There are 8 crystals that contain aluminium to choose from, and the goal is a transverse speed of sound of 2.37 km/s within 0.09 km/s. Candidates are calculated in turn with SevenNet-0+D3(BJ) in SevenNet 0.13.0.

For each candidate, the mean nearest-neighbour distance from earlier calculations is as follows.

| candidate | structure | mean nearest-neighbour distance (Å) |
|---|---|---|
| AlGa2InO6 | R3 | 1.940 |
| MgZnAl4O8 | F-43m | 1.927 |
| ZnAl2Se2S2 | Cmm2 | 2.322 |
| ZnAlAsSe | R3m | 2.426 |
| YSc4AlN6 | Cm | 2.157 |
| GaAlN2 | P3m1 | 1.910 |
| Al3Ga4As7 | C2 | 2.451 |
| AlGaBP3 | Pm | 2.138 |

Earlier results for crystals that contain aluminium show that those with a larger mean nearest-neighbour distance mostly have a lower transverse speed of sound. That guides the choice of the next candidate.

1. The search begins with AlGaBP3, which gives 3.27 km/s.
2. That is too high, so the next pick has a larger mean nearest-neighbour distance: ZnAl2Se2S2, with 2.322 Å. It gives 2.58 km/s.
3. A linear estimate from the last two points places the target near a mean nearest-neighbour distance of 2.378 Å. The nearest candidate left is ZnAlAsSe (2.426 Å), which gives 2.39 km/s.

That result is within the tolerance of the target, so this is the crystal the search was after.